## Tuning the density of GaCu6Sb (Pmm2) by pressure

This exercise finds the pressure giving GaCu6Sb (Pmm2) a density of 9.822 g/cm³, within 0.040 g/cm³. All runs are LDA calculations in CP2K. The calculations can be set up for the following settings and no others: 0, 5, 10 and 15 GPa.

At 5 GPa, the first calculation yields 9.534 g/cm³. It is known that pressure raises the density. The value so far is too low, so the next run uses 15 GPa, with a result of 10.047 g/cm³. A straight line through the last two points hits the target at about 10.6 GPa. At 10 GPa, the closest available, we obtain 9.803 g/cm³. The result lies within the tolerance, and the target of 9.822 g/cm³ is met after three runs.

The following table summarizes every run in the order in which it was performed.

| pressure (GPa) | density (g/cm³) |
|---|---|
| 5 | 9.534 |
| 15 | 10.047 |
| 10 | 9.803 |